Goal: find which of 9 crystals that contain indium has a band gap of 3.139 eV, within 0.100 eV. The band gap is calculated for one candidate at a time with LAK in VASP. Before these runs, all structures were relaxed using PBEsol. The table gives the mean atomic mass of each candidate, known in advance.

| candidate | structure | mean atomic mass (u) |
|---|---|---|
| ScTaInC | P3m1 | 88.2 |
| Al2GaInN4 | P3m1 | 36.8 |
| AlGa2InO6 | P-3m1 | 37.7 |
| BaInAs | I4_1md | 109.0 |
| InFe3C | Pm-3m | 58.9 |
| YScInN3 | Cmcm | 48.5 |
| In2SiGeO7 | Cm | 40.2 |
| ZnIn2O4 | spinel | 51.3 |
| InAu4Sn | R3 | 170.2 |

Among crystals that contain indium, a higher mean atomic mass has mostly gone with a smaller band gap in earlier results, so that guides which candidate to try.

1. The search begins with InFe3C, whose band gap is 0.000 eV.
2. Since the value is too low, AlGa2InO6 is tried next for its lower mean atomic mass of 37.7 u. It gives 3.149 eV.

The search ends here, with this crystal as the answer.